## The strain along [100] under uniaxial stress that gives CaCoO2 (P4/mmm) a chosen transverse strain

Runs with rigid-ion Morse in LAMMPS determine the strain along [100] under uniaxial stress at which CaCoO2 (P4/mmm) has a transverse strain of 0.617 %, within 0.060 %. Only the settings -2, -1, +1 and +2 % are available for this search.

The first run, at -1 %, gives 0.307 %.
The current value is too low. It is known that a crystal that is stretched in one direction usually shrinks across it. This points the search to -2 %, and the run there gives 0.642 %.
With this result inside the tolerance, the search concludes after two runs.
An interpolation between the runs puts the exact value of 0.617 % near -1.93 %.